The question was which of 14 crystals of space group I4_1md has an effective hole mass of 1.48 mₑ, to within 0.07 mₑ. I calculated the effective hole mass for one candidate at a time with PBE in VASP 6.6.1. The candidates' minimum direct gaps, from calculations done earlier, are set out in this table:

```
candidate  minimum direct gap (eV)
Au2BrCl                      1.991
NaLuSeS                      1.965
NbNO                         1.501
NaBiSeS                      0.877
SiGeO4                       2.683
SnSiO4                       2.114
SiPbO4                       0.396
YNbO4                        2.946
LuTaO4                       3.560
ScTaO4                       3.425
Y2TeS2                       1.892
TiSiO4                       1.565
TaAlO4                       2.620
Bi2TeS2                      1.424
```

I chose candidates with one trend in mind: in earlier results for crystals of space group I4_1md, those with a larger minimum direct gap tend to have a larger effective hole mass. Au2BrCl was calculated first and gave an effective hole mass of 0.67 mₑ. Too low, so I moved to a crystal with a larger minimum direct gap, namely YNbO4 (2.946 eV), which gave 2.05 mₑ. Fitting a straight line to the last two results gives a minimum direct gap of 2.552 eV or so for the target. Among the rest, TaAlO4 is closest at 2.620 eV, and its value came to 1.88 mₑ. Too high, so I moved to a crystal with a smaller minimum direct gap, namely SnSiO4 (2.114 eV), which gave 1.45 mₑ. So this is the crystal in question, and the search ended after four runs.